**Finding the pressure at which AgCl (rock salt) reaches the wanted minimum direct gap**

Goal: the pressure at which the minimum direct gap of AgCl (rock salt) reaches 3.658 eV, within 0.020 eV. Calculations with r2SCAN in VASP answer this. At present, runs can be done only at 0, 2, 4 and 6 GPa.

Starting at 0 GPa gives 3.547 eV.

Result of the first run: too low, at the end of the range of settings. The search therefore continues on the one remaining side, with 2 GPa, which gives 3.657 eV.

That lies within tolerance of the target of 3.658 eV. The search ends after two runs.